**Searching crystals that contain magnesium for a target formation energy**

Which of 14 crystals that contain magnesium has a formation energy of -0.935 eV/atom, within 0.070 eV/atom? This is found by calculations with r2SCAN in the unnamed code, one candidate at a time.

Earlier calculations give the following values of mean nearest-neighbour distance for the candidates.

```
candidate    structure  mean nearest-neighbour distance (Å)
Mg2GeSnAs4         I-4                                2.507
MgAg2SnS4        I-42m                                2.458
Mg3Zn2CdO6        P31m                                1.988
Mg2TiGeSe6          R3                                2.557
MgWS4             P2/c                                2.324
MgWO4             P2/c                                1.871
Mg3ZnCd2Te6       P31m                                2.743
Mg2SnS3           Immm                                2.624
SrMgO4            I422                                1.812
Mg5HgSe2S4          Cm                                2.483
MgZn2CdO4         Amm2                                1.986
MgScCu2        Heusler                                2.748
MgZnCd2S4         Pmmm                                2.640
Mg2Cd2TeS3          Cm                                2.521
```

The choice is guided by earlier results for crystals that contain magnesium. In these, a larger mean nearest-neighbour distance mostly went with a higher formation energy.

The search begins with MgWO4. It gives -2.655 eV/atom. The value is too low. The next candidate, Mg3ZnCd2Te6, has a larger mean nearest-neighbour distance (2.743 Å). For it, -0.807 eV/atom is obtained. A linear estimate points to a mean nearest-neighbour distance of about 2.683 Å. Among the remaining crystals, MgZnCd2S4 is closest (2.640 Å). For it, -0.923 eV/atom is found. The crystal sought has therefore been found.